Here we search for the pressure that gives SiC (Pnnm) a change in volume per atom of -6.620 %, with a tolerance of 0.200 %, by running PBEsol calculations in GPAW 26.7.0. Runs are available at 4, 8, 12 and 16 GPa and at no other settings.

The first run, at 12 GPa, gives -5.089 %. That is too high. With one run we cannot yet tell which way to go, so we try 8 GPa next and get -3.532 %. A straight line through the last two runs reaches the target at about 15.9 GPa. The nearest available setting is 16 GPa, which gives -6.535 %. That result is close enough to -6.620 %, and we can stop.